Using PET-OMAD-S in UPET, I searched for the pressure at which InTlSeS (P4/mmm) has a volume per atom of 23.891 Å³, within 0.040 Å³. I can only run the calculation at the following settings: 0, 0.5, 1 and 2 GPa.

My first run was at 0.5 GPa, and the result is 23.817 Å³.

The current value is too low. From physics, pressure lowers the volume per atom. The next setting is therefore 0 GPa, and there the value is 24.022 Å³. I stopped without a setting that matches. The target, 23.891 Å³, falls between the results at 0 GPa and 0.5 GPa, which are adjacent, and neither is close enough. The nearest result belongs to 0.5 GPa and is 23.817 Å³. Joining the two results by a straight line, I estimate that 23.891 Å³ would be reached at about 0.32 GPa.